Target: a band gap of 4.714 eV, within 0.200 eV. The candidates are 13 crystals that contain germanium. We run HSE06@PBE calculations in GPAW, one crystal after another. All calculations start from structures relaxed with PBE.

For all candidates, the mean atomic mass is known in advance:

```
candidate    structure  mean atomic mass (u)
HfSiGeSe6           P2                 83.67
ZrSi4GeN8           P1                 27.73
GeSnS2              Cm                 63.86
Ge2SnTe3          C2/m                107.80
GeSn2N4         P2_1/m                 52.30
Si3Ge             C2/m                 39.22
Ge2SnN4          I-42d                 45.71
CsGeI2Br          Pmm2                107.85
Si9Ge               Cm                 32.54
SiGeCO6             P2                 23.19
ZrSi2GeN4O2         P1                 30.80
Mg2SiGeN4         P2_1                 25.67
GeSnO3             R32                 47.87
```

For crystals that contain germanium, earlier results link mean atomic mass and band gap. As the mean atomic mass rises, the band gap usually falls. The choice follows that link. The search begins with HfSiGeSe6, which gives 1.481 eV. Since the value is too low, we look for a lower mean atomic mass. ZrSi2GeN4O2 has 30.80 u. It gives 4.795 eV. This is the crystal the search was after. It took two runs to find it.